For CrWN2 (P3m1), the share of N replaced by P giving a volume per atom of 11.237 Å³, within 0.200 Å³, is located through PET-OMat-S calculations in UPET. Runs are possible only at 0, 25, 50, 75 and 100 %.

Starting at 0 % gives 9.371 Å³. The opening run at the end of the available range fell short of the target. With one side excluded, 50 % is tried next. It gives 11.364 Å³. The result lies within the tolerance, and no further runs are needed.